### How the minimum direct gap of AlIn2Sb2As (Imm2) depends on pressure: status of the search

This part concerns AlIn2Sb2As (Imm2). Using r2SCAN calculations in VASP, I search for the pressure at which its minimum direct gap is 0.692 eV, give or take 0.020 eV. I have set up calculations at 0, 1.5, 3 and 4.5 GPa only. Settings between these values are not possible.

I started at 0 GPa, which gives 0.418 eV. First run: extreme setting, value too low. Remaining settings lie on one side. Run at 1.5 GPa gives 0.565 eV. Fitting a line to the last two runs puts the target at about 2.8 GPa, so I went to 3 GPa as the nearest setting. It gives 0.691 eV. This meets the target within the tolerance, so I concluded the search after three runs.